Using UPET with PET-OMat-S, we search for the strain along [110] under uniaxial stress at which InN (zinc blende) has a volume per atom of 16.00 Å³, to within 0.01 Å³. Runs can be done at -1.5, 0, +1.5 and +3 %, but not at any setting in between or beyond.

Our starting point is +3 %, which gives 16.29 Å³. The current result is too high. Given that stretching a crystal usually gives it more volume, the setting +1.5 % is the sensible next step, and it yields 16.21 Å³. Drawing a straight line through the last two points puts the target near -2.4 %, so we run at -1.5 %, the closest setting available, and get 16.00 Å³. That is close enough to the target of 16.00 Å³, so the search ends after three runs.